The question was which of these 14 crystals of the Cu3Au type has a mean nearest-neighbour distance of 2.8172 Å, give or take 0.0300 Å. I ran the candidates one by one with TPSS in VASP. For guidance I used the mean atomic mass, which is known for all of them:

| candidate | mean atomic mass (u) |
|---|---|
| LaBi3 | 191.46 |
| Ag3Pb | 132.70 |
| AgMo3 | 98.93 |
| ZnHg3 | 166.79 |
| Ni3Pt | 92.79 |
| TiNi3 | 55.99 |
| NiW3 | 152.55 |
| LaSn3 | 123.76 |
| AgIr3 | 171.13 |
| MgAg3 | 86.98 |
| NiMo3 | 86.64 |
| TiCu3 | 59.63 |
| Ti3Zn | 52.25 |
| VRh3 | 89.92 |

Among crystals of the Cu3Au type, a higher mean atomic mass mostly goes with a larger mean nearest-neighbour distance. That guides the choice here.

1. First up was Ni3Pt. The result was 2.5604 Å.
2. That is too low, so I picked a crystal with a higher mean atomic mass: Ag3Pb, at 132.70 u. It gave 3.0315 Å.
3. Drawing a straight line through the last two points gives a mean atomic mass of roughly 114.55 u. LaSn3, at 123.76 u, is the nearest one left. It gave 3.3773 Å.
4. With LaSn3 the result moved the wrong way. So mean atomic mass isn't the only factor. I continued from there. We are too high, which points to a crystal with a lower mean atomic mass. With 98.93 u, AgMo3 fits, and it gives 2.8113 Å.

This one fits, so I stopped here.